This memo describes a search among 16 crystals that contain silicon for a crystal whose Debye temperature is 124 K, within 20 K. Each candidate is calculated in turn with SevenNet-0 in SevenNet. For each candidate, the volume per atom has been calculated before. These values are collected in the table below.

| candidate | volume per atom (Å³) |
|---|---|
| WSiC2 (P6_3mc) | 11.6 |
| Hf3Co3Si2Ge (P-62m) | 14.8 |
| Co3IrSi8 (Cmmm) | 13.6 |
| Zr4Pt3RuSi4 (Pm) | 16.5 |
| Si3Ge4Pb (Amm2) | 24.6 |
| Si4GeSn3 (R3) | 24.1 |
| MgZnSi4O10 (Amm2) | 9.8 |
| TiSiO4 (I4_1md) | 9.3 |
| Zr2VRu3Si3 (Amm2) | 15.3 |
| Ni3RuSi4 (R3) | 11.9 |
| LiCo2Si (Heusler) | 10.3 |
| ScInSi2O7 (C2/c) | 12.1 |
| Si7Ge (P-4m2) | 20.8 |
| Ag2HgSiTe2SeO (Cm) | 26.8 |
| HfSi2GeO8 (C2/m) | 9.5 |
| WSiGe (P4/mmm) | 14.6 |

The selection is guided by a trend seen in earlier results for crystals that contain silicon: a larger volume per atom mostly comes with a lower Debye temperature.

1. We start with Ni3RuSi4, which gives 332 K.
2. That is too high. A candidate with a larger volume per atom is needed, so Zr4Pt3RuSi4 (16.5 Å³) comes next and gives 291 K.
3. This is too high, so the next candidate has a larger volume per atom: Si7Ge, whose volume per atom is 20.8 Å³. It gives 492 K.
4. The result for Si7Ge moved away from the target, against the rule of thumb, so the volume per atom does not settle the matter on its own. The search continues. Since the value is too high, the next choice is Ag2HgSiTe2SeO, with a larger volume per atom of 26.8 Å³. The result is 122 K.

That value is close enough to 124 K, so this crystal is the one sought, found after four runs.